Finding the pressure that gives Si3Ge3N8 (Cc) a chosen lattice parameter a

I tried to determine the pressure at which Si3Ge3N8 (Cc) reaches a lattice parameter a of 7.8755 Å, allowing a deviation of 0.0100 Å. All runs were done with r2SCAN in VASP. I could only run the calculations at 0, 5, 10 and 20 GPa.

I started at 5 GPa and got 7.9269 Å.

The value so far was too high. Since pressure usually shortens the lattice parameters, I moved to 10 GPa, which gave 7.8711 Å. The result is within the tolerance, which ended the search after two runs.